The task is to pick from 12 crystals that contain iron one whose longitudinal speed of sound is 5.51 km/s, to within 0.08 km/s. I run MACE-MPA-0 calculations in MACE for one candidate after another. Earlier calculations give the mean nearest-neighbour distance of each candidate, as listed below.

```
candidate           mean nearest-neighbour distance (Å)
Fe3Co2 (I4/mmm)                                   2.471
FeCo4CuS8 (F-43m)                                 2.186
Ba2TaFeO6 (P4/mmm)                                2.173
Fe3CoNi8 (C2/m)                                   2.497
Fe2CoNi4Pd (C2/m)                                 2.548
FeCo2Pt (Pmmm)                                    2.505
Mn3FeNi12 (Im-3m)                                 2.510
V2MnFe (P4/mmm)                                   2.481
Fe7Ni2 (P-31m)                                    2.526
Fe3Pt2 (Immm)                                     2.643
ZnFe2B2 (Cmmm)                                    2.007
Sr2FeRuO6 (Fm-3m)                                 2.139
```

Earlier results for crystals that contain iron show that those with a larger mean nearest-neighbour distance mostly have a lower longitudinal speed of sound. I use this to choose the next candidate. First I calculate Sr2FeRuO6: 6.77 km/s. The value is too high, so the next candidate is Fe3Co2, with a larger mean nearest-neighbour distance of 2.471 Å. It yields 6.62 km/s. Too high. I move to a larger mean nearest-neighbour distance and choose Fe3Pt2 (2.643 Å), which gives 4.69 km/s. A linear estimate from the last two results gives a mean nearest-neighbour distance of about 2.570 Å. The closest remaining candidate is Fe2CoNi4Pd (2.548 Å), which yields 6.00 km/s. Answer: no match found. Going by the results so far and the rule I followed, the mean nearest-neighbour distance of the wanted crystal should lie between 2.548 Å and 2.643 Å. No untried candidate falls in this interval. The nearest value came from Fe2CoNi4Pd, with 6.00 km/s.